**Finding a target elastic constant C13 among crystals of space group R3**

I looked among 12 crystals of space group R3 for an elastic constant C13 of 47.05 GPa, within 4.00 GPa. The elastic constant C13 was calculated for one candidate after another, with PBEsol in VASP. The table below lists the volume per atom of each candidate, taken from earlier calculations.

```json
[
  {"candidate": "AlGa3O6", "volume per atom (Å³)": 9.430},
  {"candidate": "HfZn2SiO6", "volume per atom (Å³)": 9.918},
  {"candidate": "ScAl2GaO6", "volume per atom (Å³)": 9.478},
  {"candidate": "CaZn5O6", "volume per atom (Å³)": 12.532},
  {"candidate": "AlGa3S6", "volume per atom (Å³)": 17.730},
  {"candidate": "MgHf2ZnO6", "volume per atom (Å³)": 11.380},
  {"candidate": "ZnSnBi2O6", "volume per atom (Å³)": 13.382},
  {"candidate": "ScGa2BiO6", "volume per atom (Å³)": 11.342},
  {"candidate": "AlGa4InP6", "volume per atom (Å³)": 20.948},
  {"candidate": "Co3IrSi3Ge", "volume per atom (Å³)": 11.620},
  {"candidate": "LuYScAlO6", "volume per atom (Å³)": 11.766},
  {"candidate": "Li7VO6", "volume per atom (Å³)": 8.532}
]
```

For crystals of space group R3, earlier results indicate that a larger volume per atom mostly goes with a smaller value of elastic constant C13, and I chose the candidates with this in mind.

1. I started with MgHf2ZnO6, which gives 92.75 GPa.
2. That is too high, so I turned next to a crystal with a larger volume per atom: AlGa3S6, whose volume per atom is 17.730 Å³. It gives 55.25 GPa.
3. Since the result is too high, the next candidate has a larger volume per atom. I chose AlGa4InP6 (20.948 Å³), which gives 38.29 GPa.

After three runs, the search ends without a match. From the results so far and the rule that guided the search, I expected the wanted crystal to have a volume per atom between 17.730 Å³ and 20.948 Å³, but none of the untried candidates falls in that range. The closest result was that of AlGa3S6, at 55.25 GPa.